Using VASP 6.6.1 with r2SCAN, runs for ScAlN2 (Pna2_1) at different values of thickness of a film with (010) faces are made until the minimum direct gap comes within 0.01 eV of 3.05 eV. We can run at 3.4, 6.8, 10.3 and 13.7 Å, with nothing in between.

The search starts at 10.3 Å, which gives 3.03 eV. Below target so far. To find out which way to go, the next run is at 6.8 Å and gives 2.95 eV. Moving away from the target means going back. At 13.7 Å, on the other side, the result is 3.06 eV. Close enough to 3.05 eV. Done after three runs.